Calculations with MACE-MPA-0 in MACE are used to find, among 11 crystals of space group Cm, one whose maximum zone-centre phonon frequency without LO shift equals 233 cm⁻¹ within 20 cm⁻¹. One candidate is calculated at a time.

The candidates and their known mean atomic mass are as follows.

```
candidate   mean atomic mass (u)
Al5Sb2As2P                    56
Zn4CdO5                       45
Ga5Sb2As2P                    77
LaScTa2S8                     67
In5Sb2As2P                   100
Co2CuPt                       94
LiZrTiBiO6                    45
YAl4Ga3N8                     32
ScGa5N6                       40
AlGa4BN6                      33
Al3In2As4P                    64
```

Earlier results for crystals of space group Cm show that those with a higher mean atomic mass mostly have a lower maximum zone-centre phonon frequency without LO shift. This guides the choice of the next candidate.

For Al5Sb2As2P, the first crystal calculated, the maximum zone-centre phonon frequency without LO shift is 388 cm⁻¹. The value is above the target. Next comes a crystal with a higher mean atomic mass: Ga5Sb2As2P, at 77 u. Its result is 331 cm⁻¹. To bring the result down, a crystal with a higher mean atomic mass is chosen, namely Co2CuPt at 94 u, and it yields 226 cm⁻¹. As the result falls within the tolerance, this crystal is the one the search was for.